Here the aim is to adjust the pressure until the lattice parameter a of ZrTi3Si2Ge2 (Pmm2) comes within 0.007 Å of 3.726 Å. Each run is a calculation with PBE in VASP. The calculations can be carried out only at the following settings: 0, 4, 8, 12 and 16 GPa.

The first run, at 0 GPa, gives 3.748 Å. The current value is too high. From physics we expect the following: pressure usually shortens the lattice parameters. Following this, we continue with 4 GPa and obtain 3.714 Å. The results for 0 GPa and 4 GPa bracket the target of 3.726 Å, and there is no setting between them. Neither result lies within the tolerance. The best we can report is 4 GPa, which gives 3.714 Å, together with a linear estimate of about 2.6 GPa for the setting that would meet the target.